Which of 13 crystals with the bcc structure reaches an elastic constant C11 of 44.07 GPa, to within 10.00 GPa? Candidates are calculated in turn with CHGNet 0.3.0 in the chgnet package. Values of the mean nearest-neighbour distance, known from earlier calculations, are given for each candidate in the table below.

| candidate | mean nearest-neighbour distance (Å) |
|---|---|
| Ag | 2.86 |
| In | 3.32 |
| Nb | 2.88 |
| Au | 2.87 |
| V | 2.59 |
| W | 2.76 |
| Mo | 2.74 |
| Bi | 3.47 |
| Mn | 2.42 |
| As | 2.92 |
| Ta | 2.88 |
| Fe | 2.47 |
| Sb | 3.29 |

Among crystals with the bcc structure, a larger mean nearest-neighbour distance mostly goes with a lower elastic constant C11, according to earlier results. The search uses this trend to pick the next candidate. The first candidate is V, with an elastic constant C11 of 231.61 GPa. The value is too high, which points to a larger mean nearest-neighbour distance. The next candidate, In at 3.32 Å, gives 32.12 GPa. A linear estimate from the last two results places the target near a mean nearest-neighbour distance of 3.28 Å. The closest remaining candidate is Sb (3.29 Å), which yields 25.38 GPa. Against the rule of thumb, the value for Sb is further from the target than before. The mean nearest-neighbour distance is therefore not all that counts, and further candidates follow. Since the result falls short of the target, the next choice is As, whose mean nearest-neighbour distance of 2.92 Å is smaller. It yields 49.02 GPa. This crystal is the one sought, which ends the search after four runs.